Using PET-MAD-S 1.6 in UPET, the formation energy is calculated for candidates from 12 crystals of space group Immm in turn until one lies within 0.08 eV/atom of -2.05 eV/atom.

The following table gives the known mean atomic mass of each candidate.

| candidate | mean atomic mass (u) |
|---|---|
| ZnCd2F6 | 44.91 |
| Sc3Al2N5 | 25.89 |
| Ba3Al2In2 | 99.37 |
| Hf3Si4N7 | 53.28 |
| MgPb2SeS2 | 96.97 |
| YSc4N5 | 33.88 |
| AgRu3 | 102.77 |
| La3Au4Sn4 | 152.68 |
| Cs3BrCl2 | 91.59 |
| Ti2TaC3 | 52.12 |
| Ge3Se2S | 67.98 |
| Hf4WC5 | 95.79 |

For crystals of space group Immm, earlier results link a higher mean atomic mass with a higher formation energy in most cases. Candidates are picked on that basis.

The first calculation, for ZnCd2F6, yields a formation energy of -2.49 eV/atom. The value falls short of the target, so the search moves to a higher mean atomic mass. Ge3Se2S, at 67.98 u, gives -0.14 eV/atom. Joining the two most recent results by a straight line indicates a mean atomic mass of about 49.23 u. Among those left, Ti2TaC3 (52.12 u) lies nearest and gives -1.00 eV/atom. Result of the search: no match. To meet the target of -2.05 eV/atom, the wanted crystal should have a mean atomic mass between 44.91 u and 52.12 u, judging from the computed values and the rule used to choose candidates. No untried candidate lies in this range. The best result was -2.49 eV/atom, for ZnCd2F6.